The question is which of 10 crystals of the Cu3Au type has a Fermi velocity of 2.0 ×10⁵ m/s, within 0.3 ×10⁵ m/s. We calculate the Fermi velocity with PBEsol in Quantum ESPRESSO, one candidate at a time. So before starting, here is the volume per atom of each candidate, as found in earlier calculations.

```json
[
  {"candidate": "Mn3Ge", "volume per atom (Å³)": 11.588},
  {"candidate": "Ag3Bi", "volume per atom (Å³)": 19.637},
  {"candidate": "TaIr3", "volume per atom (Å³)": 14.623},
  {"candidate": "NbZn3", "volume per atom (Å³)": 14.499},
  {"candidate": "Co3Pd", "volume per atom (Å³)": 11.606},
  {"candidate": "ZrRh3", "volume per atom (Å³)": 14.889},
  {"candidate": "Ag3Sb", "volume per atom (Å³)": 18.581},
  {"candidate": "VPt3", "volume per atom (Å³)": 14.434},
  {"candidate": "CrAu3", "volume per atom (Å³)": 16.512},
  {"candidate": "Ag3As", "volume per atom (Å³)": 17.019}
]
```

We can lean on what is known for crystals of the Cu3Au type. There, those with a larger volume per atom have mostly shown a higher Fermi velocity, and this guides the choice.

The first candidate is VPt3, which gives 2.7 ×10⁵ m/s.

We're over the target, so the next candidate should have a smaller volume per atom. Co3Pd has 11.606 Å³, and it comes out at 3.2 ×10⁵ m/s.

Against what the rule of thumb suggests, Co3Pd takes us further from the target, which shows the volume per atom isn't the whole story. We're over the target, so the next candidate should have a smaller volume per atom. Mn3Ge has 11.588 Å³, and it comes out at 1.9 ×10⁵ m/s.

So this crystal is the match, and the search ends after three runs.